### Finding the thickness of a film with (110) faces that gives GaP (zinc blende) the wanted ionisation energy

Calculations with the unnamed code at the HSE06 level are employed to determine the thickness of a film with (110) faces at which the ionisation energy of GaP (zinc blende) equals 5.779 eV within 0.004 eV. The geometries entering these calculations stem from an earlier relaxation with PBEsol. Calculations are available only at 3.8, 9.6, 15.4 and 21.1 Å, so the answer has to be drawn from these settings.

At 9.6 Å, the initial calculation yields 5.791 eV. The result exceeds the target, but one run alone does not reveal which way to move, so a further calculation at 21.1 Å follows and gives 5.771 eV. The values at 9.6 Å and 21.1 Å fall on either side of the target, which leads to a calculation at 15.4 Å between them, with the result 5.780 eV. The result is therefore close enough to the target, and the search concluded after three runs.